# A screen of crystals with the fluorite structure for a chosen heat capacity at 300 K

Using Quantum ESPRESSO with LDA, we calculate the heat capacity at 300 K of 11 crystals with the fluorite structure one at a time, until one reaches 9.58 J/(K·mol of atoms) within 0.60 J/(K·mol of atoms).

The table below lists the mean nearest-neighbour distance for each candidate, as known from earlier calculations.

```json
[
  {"candidate": "BaCl2", "mean nearest-neighbour distance (Å)": 3.092},
  {"candidate": "BaF2", "mean nearest-neighbour distance (Å)": 2.631},
  {"candidate": "CaCl2", "mean nearest-neighbour distance (Å)": 2.822},
  {"candidate": "CoSi2", "mean nearest-neighbour distance (Å)": 2.284},
  {"candidate": "CaF2", "mean nearest-neighbour distance (Å)": 2.306},
  {"candidate": "CaH2", "mean nearest-neighbour distance (Å)": 2.294},
  {"candidate": "SrF2", "mean nearest-neighbour distance (Å)": 2.452},
  {"candidate": "NbH2", "mean nearest-neighbour distance (Å)": 1.946},
  {"candidate": "SrCl2", "mean nearest-neighbour distance (Å)": 2.944},
  {"candidate": "VH2", "mean nearest-neighbour distance (Å)": 1.790},
  {"candidate": "HgF2", "mean nearest-neighbour distance (Å)": 2.365}
]
```

The choice is guided by earlier results for crystals with the fluorite structure: where the mean nearest-neighbour distance is larger, the heat capacity at 300 K is mostly higher as well. We start with BaCl2, which gives 24.71 J/(K·mol of atoms). With the result too high, we turn to CaH2, which has a smaller mean nearest-neighbour distance (2.294 Å). Result: 12.70 J/(K·mol of atoms). A linear estimate based on the last two results gives a mean nearest-neighbour distance of about 2.087 Å. Of the remaining crystals, NbH2 is closest at 1.946 Å, and its result is 9.51 J/(K·mol of atoms). With this result, the crystal that was looked for is found after three runs.